The task: find, among 11 crystals that contain sodium, a crystal whose maximum zone-centre phonon frequency without LO shift comes within 20.00 cm⁻¹ of 794.57 cm⁻¹. MACE computes one candidate after the other with MACE-MPA-0. Each candidate's bulk modulus comes from earlier calculations and appears in the table below.

```
candidate                  bulk modulus (GPa)
KNa2AgO2 (I4mm)                            34
BaNaCePO6 (F-43m)                         134
NaMnF3 (cubic perovskite)                  62
CsNaCd8Sb6 (Pmmm)                          21
NaCu3O2 (R-3m)                             71
NaMg14Ta (P-6m2)                           39
CsNa2As (Heusler)                          21
BaNaNbSnO6 (F-43m)                        146
NaLaSn2O6 (C2/m)                           47
Na2LaNdO4 (I-4m2)                          87
Ba4NaBi3O (I4/mcm)                         24
```

Earlier results for crystals that contain sodium show that those with a higher bulk modulus mostly have a higher maximum zone-centre phonon frequency without LO shift as well. This trend guides the choice of candidates. NaLaSn2O6 goes first, with a maximum zone-centre phonon frequency without LO shift of 694.75 cm⁻¹. Since the value lies below the target, we choose NaMnF3 for its higher bulk modulus, 62 GPa. Its result is 460.17 cm⁻¹. Against expectation, NaMnF3 takes the result further from the target. The bulk modulus clearly does not settle everything, and the search goes on. Since the value lies below the target, we choose BaNaCePO6 for its higher bulk modulus, 134 GPa. Its result is 672.36 cm⁻¹. Too low. We turn to BaNaNbSnO6, whose bulk modulus is higher at 146 GPa, and obtain 780.89 cm⁻¹. This crystal fits the target, and the search finishes after four runs.